Suppose we need a crystal with a longitudinal speed of sound of 4.84 km/s, within 0.05 km/s, from a set of 9 crystals of space group C2/m that contain tungsten. Calculations with EAM in LAMMPS 22 Jul 2025 are done for one candidate after another.

For each candidate the volume per atom is already known from earlier calculations. These values are collected below.

```json
[
  {"candidate": "Ta2WMo2", "volume per atom (Å³)": 16.506},
  {"candidate": "W6Mo", "volume per atom (Å³)": 15.862},
  {"candidate": "WMo6", "volume per atom (Å³)": 15.699},
  {"candidate": "CoW7", "volume per atom (Å³)": 15.579},
  {"candidate": "WMo3", "volume per atom (Å³)": 15.755},
  {"candidate": "Ta2W2Mo3", "volume per atom (Å³)": 16.301},
  {"candidate": "Ag3W5", "volume per atom (Å³)": 16.954},
  {"candidate": "Ti2W5", "volume per atom (Å³)": 16.301},
  {"candidate": "W3Mo4", "volume per atom (Å³)": 15.828}
]
```

Earlier results help here. Among crystals of space group C2/m that contain tungsten, those whose volume per atom is larger mostly have a longitudinal speed of sound that is lower, and this guides the choice. A first calculation for W6Mo yields a longitudinal speed of sound of 5.32 km/s. Being above the target, this points to a larger volume per atom, so we try Ta2W2Mo3 at 16.301 Å³. It yields 5.24 km/s. The result is too high. Following the rule of thumb, we pick Ta2WMo2, which has a larger volume per atom of 16.506 Å³, and obtain 5.08 km/s. A straight line through the last two results puts the target at a volume per atom of about 16.814 Å³. Of the remaining candidates, Ag3W5 comes nearest with 16.954 Å³, and it gives 4.86 km/s. It matches the target of 4.84 km/s, and the search stops with this crystal.